Problem: find the pressure for which the volume per atom of Ga2SeS2 (P-3m1) equals 20.565 Å³ within a tolerance of 0.090 Å³. Calculations use PBE+D3(BJ) in VASP. Consider only 0, 1, 2 and 4 GPa, since runs at any other setting are not possible here.

The run at 0 GPa returns 22.418 Å³. The value so far is too high. Since pressure lowers the volume per atom, the next setting is 1 GPa. It gives 21.809 Å³. From the last two runs, a linear estimate gives 3.0 GPa. The run at the nearest setting, 4 GPa, yields 20.602 Å³. The result is within the tolerance of the target value, so no further run is needed. The search took three runs.